The aim is to identify which of 10 crystals of space group I4/mmm has a maximum zone-centre phonon frequency without LO shift of 275 cm⁻¹, within 4 cm⁻¹. The maximum zone-centre phonon frequency without LO shift is calculated for one candidate at a time, using EAM in LAMMPS. For all candidates, the volume per atom has already been calculated. The values are collected below.

```json
[
  {"candidate": "Fe2PdPt5", "volume per atom (Å³)": 13.884},
  {"candidate": "TiMo2", "volume per atom (Å³)": 16.078},
  {"candidate": "Ni2Pt", "volume per atom (Å³)": 11.834},
  {"candidate": "Au3Pd", "volume per atom (Å³)": 16.398},
  {"candidate": "Cu2AgPt", "volume per atom (Å³)": 13.520},
  {"candidate": "W2Mo3", "volume per atom (Å³)": 15.839},
  {"candidate": "ZrTa2", "volume per atom (Å³)": 19.391},
  {"candidate": "Fe2CoNi2", "volume per atom (Å³)": 11.241},
  {"candidate": "AgW4", "volume per atom (Å³)": 16.387},
  {"candidate": "Cu2Pb", "volume per atom (Å³)": 17.846}
]
```

The selection of candidates is guided by earlier results for crystals of space group I4/mmm, in which a larger volume per atom mostly goes with a lower maximum zone-centre phonon frequency without LO shift. AgW4 is taken as the first candidate. The calculated maximum zone-centre phonon frequency without LO shift is 199 cm⁻¹. Since the result falls short of the target, the next candidate should have a smaller volume per atom. Ni2Pt, at 11.834 Å³, is selected and yields 275 cm⁻¹. With this result the search is complete after two runs. The crystal matches 275 cm⁻¹ within the tolerance.